This search looks for the biaxial strain in the (110) plane that brings the in-plane stress of BaTe (rock salt) to 1.17 GPa, to within 0.10 GPa, using PBE+D3(BJ) in CP2K. Because runs can only be performed at -2, -1, +1 and +2 %, the question comes down to choosing among these settings.

To begin with, a run at +1 % gives 0.62 GPa. So far the result is too low. Physics offers a guide here: more stretching needs more tensile stress. Following that hint, the next run uses +2 % and yields 1.19 GPa.

That falls inside the tolerance, which brings the search to a close. Interpolation suggests that precisely 1.17 GPa corresponds to a setting of about +1.96 %.